### Target volume per atom of AlInS3 (P6_3/mmc) and the biaxial strain in the (10-10) plane that yields it

For AlInS3 (P6_3/mmc), we vary the biaxial strain in the (10-10) plane until the volume per atom matches 20.066 Å³ within 0.040 Å³. All runs use PBEsol in Quantum ESPRESSO 7.5. The available settings are limited to -2, -1, 0, +1 and +2 %.

The search begins at +1 %, which gives 20.614 Å³. We know that stretching a crystal usually gives it more volume. As the present value is too high, the search continues with 0 % and obtains 20.426 Å³. A linear estimate from the last two runs places the target near -1.9 %. We run the closest available setting, -2 %, and obtain 20.057 Å³. This satisfies the tolerance, and the search concludes.